**Search over biaxial strain in the (010) plane for a given minimum direct gap of Si3Ge3N8 (C2)**

The aim is to find the biaxial strain in the (010) plane at which the minimum direct gap of Si3Ge3N8 (C2) reaches 4.46 eV, to within 0.02 eV. This is answered with HSE06@PBE calculations in GPAW. Structural relaxation was carried out separately, with PBE, before the present calculations were run. Runs may be carried out at -1, 0, +1 and +2 %, and at no other settings.

The search begins at 0 %, where the value is 4.35 eV.

That is too low, but which way to go is not yet known from one run. A trial at +1 % gives 4.22 eV.

A straight line through the last two runs reaches the target at about -0.8 %. The nearest available setting is -1 %, which gives 4.45 eV.

This is within tolerance of the target, so the search ends here.

The table below gives each of the runs described above, in the order in which they were completed.

```
strain (%)	minimum direct gap (eV)
0	4.35
1	4.22
-1	4.45
```